### The biaxial strain in the (010) plane at which SiCO4 (P2_1) reaches a chosen density

The aim of this search is to find the biaxial strain in the (010) plane at which the density of SiCO4 (P2_1) reaches 2.658 g/cm³, within 0.006 g/cm³. The question is answered with PBEsol calculations in ABINIT. For this question, the available settings are 0, +0.8, +1.6 and +2.4 %. Runs at any setting in between cannot be made.

As a starting point, a run at +2.4 % yields 2.584 g/cm³.

Stretching a crystal usually lowers its density, as is known from physics. With the current value too low, this fixes the side on which the next setting lies, and +0.8 % was therefore run. Its result was 2.661 g/cm³. This result lies close enough to the target, so no further runs are needed.